The question was at which pressure the volume per atom of ZnNi2Ge (Heusler) reached 11.60 Å³, within 0.02 Å³. I answered it with calculations using r2SCAN in the unnamed plane-wave code. The calculations could only be run at 0, 1.5, 3 and 6 GPa.

The first run, at 0 GPa, gave 11.80 Å³. With the result too high, I used the fact that pressure lowers the volume per atom to pick the side of the next step. 3 GPa gave 11.61 Å³. That was within the tolerance of the target, so the search stopped there.